Search over biaxial strain in the (001) plane for a target volume per atom in Zr2Ti3N5 (I4/mmm)

The question for this part of the work was at what biaxial strain in the (001) plane the volume per atom of Zr2Ti3N5 (I4/mmm) comes to 10.561 Å³, within 0.020 Å³. We answered it with PBEsol calculations in VASP 6.6.1. The calculations could only be carried out at -1.5, -0.75, 0, +0.75 and +1.5 %, so the answer has to be read from these settings.

Our starting point was 0 %, where the calculation gave 10.451 Å³. Since stretching a crystal usually gives it more volume, and the value found so far was too low, the search shifted to +0.75 %, where the result was 10.573 Å³. The result matches the target of 10.561 Å³ within the tolerance, and with two runs made the search was finished. Exactly 10.561 Å³ would, on interpolating between the runs, be reached at about +0.676 %.